### Locating the share of O replaced by S at which ZrTi3O8 (Cm) reaches a set band gap

The task is to find the share of O replaced by S that puts the band gap of ZrTi3O8 (Cm) at 1.34 eV, with a tolerance of 0.10 eV. We calculate with r2SCAN, using VASP. All structures were first relaxed with PBEsol. The calculations here then started from them. The available settings are 0, 12.5, 50, 87.5 and 100 %. There are no runs at any other setting.

First run, at 12.5 %: 2.14 eV. 0 % next, since the result is too high and a single run shows no direction. It gives 2.67 eV. That step went the wrong way, so next is 87.5 %, on the other side. It gives 0.67 eV. Draw a straight line through the last two points: it hits the target near 58 %. We take 50 %, the closest setting, and get 1.29 eV. Inside the tolerance. The search finishes after four runs.